We seek a crystal with a minimum direct gap of 1.352 eV, within 0.080 eV, among 11 crystals that contain platinum. Each candidate is calculated in turn with HSE06, using VASP. The atomic positions and cell shapes had been optimised with r2SCAN in advance. The mean atomic mass of each candidate needs no new calculation. It is given in the table below.

```
candidate              mean atomic mass (u)
TiPtGe (half-Heusler)                105.19
Rb2Pt3S4 (Fmmm)                       98.27
Hf2AlPt2Sb (I-42d)                   149.31
ZrPtGe (half-Heusler)                119.64
ZrPt2SnS8 (C2/m)                      71.38
NbTlPt (half-Heusler)                164.12
NbInPt (half-Heusler)                134.27
Cs2PtI6 (Fm-3m)                      135.81
SrPtTeO6 (P312)                       56.25
PtO (P4_2/mmc)                       105.54
Ba3PtO4 (I4/mmm)                      83.88
```

For crystals that contain platinum, the minimum direct gap has mostly decreased as the mean atomic mass increased in earlier results. The choice of the next candidate follows this pattern. Ba3PtO4 is calculated first. The result is 3.156 eV. Since the result is too high, a candidate with a higher mean atomic mass is chosen. Hf2AlPt2Sb has a mean atomic mass of 149.31 u and gives 1.362 eV. This crystal is therefore the one sought, and the search ends.